**The maximum zone-centre phonon frequency without LO shift of crystals that contain antimony and the choice of a suitable crystal**

Among 9 crystals that contain antimony, one is sought whose maximum zone-centre phonon frequency without LO shift equals 660.62 cm⁻¹ within 10.00 cm⁻¹. The candidates are calculated one after the other with RPBE+D3 in VASP 6.6.1. Earlier calculations give the following values of volume per atom for the candidates.

| candidate | structure | volume per atom (Å³) |
|---|---|---|
| InB3Sb4 | P-43m | 22.40 |
| In2SbAs | P-4m2 | 32.58 |
| Al2SbAs | P-4m2 | 26.35 |
| InAlSb2 | P-4m2 | 32.64 |
| Al4SbAs3 | P3m1 | 24.75 |
| B2SbAs | P-4m2 | 16.07 |
| Ga2SbAs | P-4m2 | 26.46 |
| AlSb | wurtzite | 29.79 |
| BiSbTe2Se | R3m | 32.26 |

The choice is guided by earlier results for crystals that contain antimony: where the volume per atom is larger, the maximum zone-centre phonon frequency without LO shift mostly takes a smaller value.

Starting with Ga2SbAs, the calculated maximum zone-centre phonon frequency without LO shift is 228.12 cm⁻¹. The result lies below the target. The next choice is therefore InB3Sb4, whose volume per atom of 22.40 Å³ is smaller. Its result is 507.08 cm⁻¹. Since the value is too low, a candidate with a smaller volume per atom is chosen, namely B2SbAs (16.07 Å³). The calculation gives 664.32 cm⁻¹. As this agrees with the target value of 660.62 cm⁻¹ within the tolerance, this crystal is the one sought.